Calculations with r2SCAN in VASP were used to determine the biaxial strain in the (0001) plane at which CaMg2Bi2 (P-3m1) attains a band gap of 0.990 eV, within 0.009 eV. Only the settings -0.5, 0, +0.5 and +1 % are accessible in the present set of runs.

Starting from 0 %, we obtain 1.115 eV. A second run at +0.5 %, made because the first value was too high and the direction not yet known, yields 1.057 eV. At +1 %, the setting closest to the linear estimate of +1.08 %, the result is 0.992 eV. Since this result is within the tolerance, no further runs were needed. In total, the search took three runs.